### Biaxial strain in the (0001) plane and the volume per atom of Pt2Si3 (P6_3/mmc)

For Pt2Si3 (P6_3/mmc), the biaxial strain in the (0001) plane is sought at which the volume per atom equals 16.44 Å³, with a tolerance of 0.03 Å³. The values are obtained from calculations with PBE in the unnamed code. The set of permitted settings comprises 0, +0.8, +1.6 and +2.4 % and nothing beyond these.

An initial calculation at +2.4 % yields 16.84 Å³. It is known that stretching a crystal usually gives it more volume. As the value at this stage is too high, the search proceeds to +0.8 %, which gives 16.45 Å³. The run at +0.8 %, giving 16.45 Å³, satisfies the target of 16.44 Å³ after two runs.